**Pressure needed for a chosen lattice parameter a in Ag (fcc)**

At what pressure does the lattice parameter a of Ag (fcc) reach 3.9737 Å, within 0.0040 Å? Calculations with LDA in GPAW were used to find out. Calculations are available only at the following settings: 0, 3, 6 and 9 GPa.

At 0 GPa, the starting point, the result is 3.9999 Å. The value so far is too high. Since pressure usually shortens the lattice parameters, the next setting to try is 6 GPa, which gives 3.9488 Å. A straight-line estimate through the last two runs lands at about 3.1 GPa. Since 3 GPa is the nearest available setting, that was run next, giving 3.9728 Å. That is close enough to the target of 3.9737 Å, and the search ends.